### Which pressure gives WC (WC type) the c-axis product of resistivity and mean free path we want?

For WC (WC type), the aim is a c-axis product of resistivity and mean free path of 27.358 ×10⁻¹⁶ Ω m², within 0.040 ×10⁻¹⁶ Ω m². The question is what pressure gets there, and PBEsol calculations in the unnamed plane-wave code answer it. Here the choice is restricted: a run can be set up at 0, 2.5, 5 and 7.5 GPa, but nowhere else.

The first run, at 0 GPa, gives 27.874 ×10⁻¹⁶ Ω m². With the first run at a limit of the range and its value too high, the remaining candidates all lie on one side. Trying 5 GPa next gives 27.378 ×10⁻¹⁶ Ω m². That meets the target within the tolerance, so no further runs are needed.